Finding a target minimum direct gap among crystals of space group R3

Calculations with r2SCAN in VASP, one candidate at a time, should find which of 11 crystals of space group R3 has a minimum direct gap of 1.0 eV within 0.1 eV. The following table collects the volume per atom of the candidates, as earlier calculations give it.

```
candidate    volume per atom (Å³)
CsHgAs3O6                    20.1
In7As6P                      28.1
BaSrScSbO6                   13.6
Si5Ge2SnC4                   14.3
Al3InO6                       9.4
YSc2InO6                     12.6
BaTiFe2O6                    11.8
Hg2Ge2N3Cl3                  17.3
Li2ZrSO6                      9.2
Mg3Al2S6                     22.9
Li2TaBiO6                    11.0
```

Earlier results for crystals of space group R3 guide the search. In these crystals, the minimum direct gap is mostly smaller when the volume per atom is larger. We begin with Hg2Ge2N3Cl3 and obtain 0.6 eV. This is too low, so the next candidate has a smaller volume per atom: Si5Ge2SnC4, with 14.3 Å³. It gives 1.0 eV. This value meets the target of 1.0 eV, so the search has found its crystal.